## Adjusting biaxial strain in the (001) plane to reach a target Fermi velocity for MgW (Cmmm)

To identify the biaxial strain in the (001) plane giving a Fermi velocity of 5.052 ×10⁵ m/s (tolerance 0.020 ×10⁵ m/s) for MgW (Cmmm), we performed PBE calculations in CP2K at several settings. Runs are available at -1.5, -0.75, 0, +0.75 and +1.5 % and at no other settings.

A calculation at +1.5 % gives a value of 4.973 ×10⁵ m/s.

An undershoot at the very first run, which used the outermost setting, leaves a single direction open. Moving one step in that direction, to +0.75 %, gives 5.060 ×10⁵ m/s.

This meets the target within the tolerance, and the search is therefore complete.

Interpolated between the calculated settings, the exact value 5.052 ×10⁵ m/s lies at approximately +0.819 %.